For KNi2PBr (I4mm), the pressure yielding a mean nearest-neighbour distance of 2.513 Å to within 0.003 Å is sought. PBE calculations with VASP 6.6.1 are used for this purpose. The accessible settings were limited to 0, 1, 2, 3 and 4 GPa, and no intermediate values were considered.

An initial run at 0 GPa yields 2.550 Å.

The current value was too high. Given that pressure usually brings the atoms closer together, a run at 1 GPa was carried out, and 2.536 Å was found.

Linear estimation based on the last two runs gives a setting of about 2.6 GPa. The run at 3 GPa, the closest available, results in 2.511 Å.

The result falls within the tolerance, and the search was terminated at this point.